Which of the crystals that contain tellurium has the wanted density

Using PET-MAD-S 1.6 in UPET 0.3.1, we calculate the density of 11 crystals that contain tellurium one at a time until one lies within 0.1 g/cm³ of 4.8 g/cm³. The following table gives the known mean atomic mass for each candidate.

```
candidate            mean atomic mass (u)
In2TeS (Fdd2)                          97
Hg4TeSe2S (P3m1)                      140
Ga2TeS2 (I4/mmm)                       66
ZnPbTe2 (I4/mcm)                      132
Cd3PtTeSe3 (P4/mmm)                   112
Ga4Au4TeSe6S (Amm2)                   106
Bi2Sb2Te5Se (Pm)                      138
MgAlInTe2S2 (C2)                       69
Zn3HgTe3Se (Cm)                       107
CsAlTeSe (Fmmm)                        92
Mg3Zn5Te8 (Cm)                         89
```

For crystals that contain tellurium, earlier results link a higher mean atomic mass to a higher density in most cases. The choice of candidates follows this rule.

The first candidate is Hg4TeSe2S. Its density comes out as 7.7 g/cm³.

Since the value is above the target, the next choice is Mg3Zn5Te8, whose mean atomic mass is lower at 89 u. The result is 4.9 g/cm³.

The result matches the target of 4.8 g/cm³, so this is the crystal sought. The search ends after two runs.